Which of 8 crystals of space group Fd-3m that contain oxygen has a minimum direct gap of 3.2 eV, within 0.1 eV? To answer this, we calculate the minimum direct gap of one candidate after another with PBEsol in VASP. Earlier work has established the formation energy of all candidates. The values are as follows.

```json
[
  {"candidate": "V2Cd2O7", "formation energy (eV/atom)": -1.925},
  {"candidate": "Ca2Ta2O7", "formation energy (eV/atom)": -3.130},
  {"candidate": "Sn2Sb2O7", "formation energy (eV/atom)": -1.480},
  {"candidate": "VAgO3", "formation energy (eV/atom)": -1.535},
  {"candidate": "Sc2Zr2O7", "formation energy (eV/atom)": -3.361},
  {"candidate": "Y2Hf2O7", "formation energy (eV/atom)": -3.683},
  {"candidate": "Ta2Hg2O7", "formation energy (eV/atom)": -2.017},
  {"candidate": "Yb2Ti2O7", "formation energy (eV/atom)": -3.491}
]
```

For crystals of space group Fd-3m that contain oxygen, earlier results indicate that the minimum direct gap is mostly smaller where the formation energy is higher. The choice of candidate is guided accordingly. Starting with Sc2Zr2O7, we obtain 1.7 eV. Too low a value calls for a lower formation energy. The next candidate is Y2Hf2O7, at -3.683 eV/atom, and it yields 3.2 eV. This meets the requirement, and the search is complete after two runs.